Among 9 crystals that contain germanium, one with a band gap of 4.8 eV, within 0.2 eV, is sought. The band gap is obtained with HSE03 in the unnamed code, one candidate per run. The crystal structures were relaxed with PBEsol before these calculations.

The mean atomic mass is already known for every candidate and is listed below.

```
candidate             mean atomic mass (u)
CaGeSnPb5O2 (Amm2)                     130
Sc2SiGeO7 (Cm)                          28
SiGe5N8 (Pm)                            36
GaRu3Ge2 (P6/mmm)                       86
ZrGeO4 (Cmmm)                           38
SiGe2Sn (I2_12_12_1)                    73
Ca2GeO4 (I4/mmm)                        31
GeO2 (P6_222)                           35
Sr5CaGeSnO2 (Amm2)                      70
```

The candidates are crystals that contain germanium. For such crystals that contain germanium, earlier results link a higher mean atomic mass with a smaller band gap in most cases. The choice relies on this link.

1. For the first candidate, SiGe5N8, the band gap comes out as 3.8 eV.
2. To bring the value up, Sc2SiGeO7 is calculated next, with a lower mean atomic mass of 28 u. It yields 6.3 eV.
3. The value exceeds the target, so the search moves to a higher mean atomic mass. GeO2, at 35 u, gives 4.9 eV.

This crystal is the one that was looked for, and the search ends here.